We search 14 crystals of space group P-4m2 for a maximum atomic spin moment of 3.95 μB, within 0.20 μB, using PBEsol calculations in the unnamed code, one candidate after another.

Before starting, look at the mean nearest-neighbour distance of the candidates, which earlier calculations provide:

```
candidate    mean nearest-neighbour distance (Å)
ZnNiO2                                     1.930
Gd2O3                                      2.284
NaCr3N                                     2.135
Li2Co3Ni3C2                                1.992
Co3Ni3Ru2                                  2.500
MnTlCuN2                                   2.133
La2MnCoPb2                                 2.867
Hf3VO8                                     2.021
MnCdTe2                                    2.725
Mn3In2Re3C2                                2.155
MnCo4Ni3                                   2.441
Sm2AgAuSb4                                 2.996
MnZnTe2                                    2.636
FeNi3PtRu3                                 2.531
```

To pick the next candidate, we use a trend seen in earlier results for crystals of space group P-4m2: a larger mean nearest-neighbour distance mostly comes with a larger maximum atomic spin moment. As a first candidate, MnCdTe2 gives 4.36 μB. That is too high, so the next candidate should have a smaller mean nearest-neighbour distance: MnZnTe2, with 2.636 Å. It gives 3.98 μB. Since the result lies within the tolerance, the search is over and this crystal is the one sought.